The aim was to find the pressure for which the volume per atom of GeS (GeS type) equals 21.85 Å³ to within 0.20 Å³. To this end, PBE+D3(BJ) calculations were run with the unnamed plane-wave code. No runs can be carried out except at -1, 0, 4.2 and 7 GPa.

At 0 GPa, a value of 21.37 Å³ was obtained in the first run.

A value that is too low has been obtained up to this point. Since pressure lowers the volume per atom, the setting -1 GPa is selected next, and the result is 21.78 Å³.

The target of 21.85 Å³ is thus met within the tolerance, and the search is ended after two runs.